The question addressed was which of 14 crystals that contain europium attains a formation energy of -0.89 eV/atom, within 0.10 eV/atom. The formation energy was calculated successively for single candidates, using MACE-MPA-0 with MACE 0.3.16. The candidates are listed below together with their volume per atom, taken from earlier calculations.

| candidate | structure | volume per atom (Å³) |
|---|---|---|
| EuSnCl2O2 | P4mm | 18.124 |
| Eu2TiSnO6 | P4/mmm | 13.053 |
| EuNb2O6 | P4/mmm | 14.262 |
| EuPdSb | P6_3/mmc | 25.453 |
| EuCd2SbAs | P3m1 | 27.859 |
| EuAl2GaAs | P3m1 | 22.867 |
| CaEu | WC type | 42.823 |
| EuOs4Sb12 | Im-3 | 24.450 |
| Eu3Zn6As5P | P31m | 21.719 |
| SrEuGa8 | C2/m | 21.336 |
| EuZn2P2 | P-3m1 | 19.832 |
| Eu2Al3Ga | R-3m | 21.757 |
| EuMg2Sb2 | P-3m1 | 29.695 |
| Eu2Rh4Si3As | Amm2 | 17.795 |

For crystals that contain europium, it was found earlier that the formation energy is mostly higher where the volume per atom is larger. This trend is used in selecting candidates. The first candidate was EuNb2O6, for which a formation energy of -2.93 eV/atom was obtained. Since the last result was too low, a candidate with a larger volume per atom was taken. For EuMg2Sb2 (29.695 Å³), -0.75 eV/atom was obtained. A linear estimate from the last two results indicated a volume per atom of about 28.704 Å³. The nearest remaining candidate, EuCd2SbAs (27.859 Å³), yielded -0.56 eV/atom. Against expectation, the value for EuCd2SbAs lies further from the target. Evidently the volume per atom does not determine the outcome alone. The search was continued. A result above the target was obtained, so EuPdSb was selected, having a smaller volume per atom of 25.453 Å³. The calculation gave -0.95 eV/atom. The target of -0.89 eV/atom is thus met within the tolerance, and the search is concluded after four runs.